This section identifies which of 9 crystals that contain lanthanum has a net spin moment per atom of 1.29 μB, within 0.04 μB. We calculated candidates one by one with r2SCAN in VASP. The crystal structures had been relaxed beforehand with PBEsol.

Earlier calculations give the density of states near the Fermi level of every candidate. These values are listed below.

```
candidate  structure  DOS within 0.2 eV of the Fermi level (states/eV per atom)
LaMnRuSi2      I-4m2                                                       0.31
LaMnGa2       P4/mmm                                                       0.45
LaCoAsO       P4/nmm                                                       0.26
LaFeNi4        P-6m2                                                       0.70
LaGdAu4        F-43m                                                       0.84
LaMn2Ni3      P6/mmm                                                       0.52
LaTi2FeO6      I-42m                                                       0.40
LaFe2BiO6        R32                                                       0.34
LaInNi2O6         R3                                                       0.10
```

We guided the choice by a trend seen in earlier results for crystals that contain lanthanum. Those with a higher density of states near the Fermi level mostly show a larger net spin moment per atom. The first calculation, for LaFeNi4, gives 0.68 μB. The result falls short of the target. LaGdAu4, with its higher density of states near the Fermi level of 0.84 states/eV per atom, gives 1.28 μB. Its value matches 1.29 μB within the tolerance, so this crystal is the one we looked for.